### Finding the pressure that gives TiCu (P4/nmm) a chosen density

Calculations with PBEsol in the unnamed code are used to find out at which pressure the density of TiCu (P4/nmm) equals 6.77 g/cm³, within 0.01 g/cm³. Only the following settings are available for runs: 0, 1.5, 3, 4.5 and 6 GPa.

The first run, at 0 GPa, gives 6.69 g/cm³. Because pressure raises the density, a result that is too low points toward 3 GPa. Running at 3 GPa, we obtain 6.83 g/cm³. From a straight line through the last two points we estimate 1.7 GPa. The closest setting available is 1.5 GPa, giving 6.76 g/cm³. The value falls within the tolerance, so no further runs are needed. In all, the search took three runs.